For BeTe (zinc blende), the share of Te replaced by S yielding a maximum zone-centre vibration frequency of 610 cm⁻¹ to within 6 cm⁻¹ is sought. PBEsol calculations with VASP 6.6.1 are used for this purpose. No settings other than 0, 25, 50, 75 and 100 % were available for the calculations.

At 75 %, a value of 661 cm⁻¹ is obtained.

As this value lies above the target and the direction of change is not yet known, a second run is performed at 100 %, giving 662 cm⁻¹.

Since the previous step increased the deviation, a run on the opposite side, at 50 %, is performed and gives 614 cm⁻¹.

With this value, the target of 610 cm⁻¹ is reached within the tolerance after three runs, and the search was stopped.